**Search for the strain along [010] under uniaxial stress that gives Si3Ge4Sn (Amm2) a target mean nearest-neighbour distance**

The question is at which strain along [010] under uniaxial stress the mean nearest-neighbour distance of Si3Ge4Sn (Amm2) reaches 2.4219 Å, within 0.0009 Å. Calculations with PBEsol in GPAW answer it. Runs are possible only at the following settings: -1.2, 0, +1.2 and +2.4 %.

At 0 %, the first run gives 2.4301 Å. The current value is too high. It is known that stretching a crystal usually moves its atoms apart. The next setting is chosen on that basis. The run uses −1.2 %. It gives 2.4224 Å. The condition is fulfilled. No further runs are needed.